At which biaxial strain in the (0001) plane does the mean nearest-neighbour distance of Ge7Sn (P3m1) come to 2.5176 Å, within 0.0010 Å? We determine this with PBEsol in SIESTA. Only the settings 0, +1, +2 and +3 % are open to calculation.

The first run, at +3 %, gives 2.5245 Å. So far the result is too high, and stretching a crystal usually moves its atoms apart. The search therefore continues with +1 % and obtains 2.5106 Å. The last two runs, joined by a straight line, point to about +2.0 %. At +2 %, the nearest available setting, the result is 2.5177 Å. The result meets the target within the tolerance, and the search stops after three runs.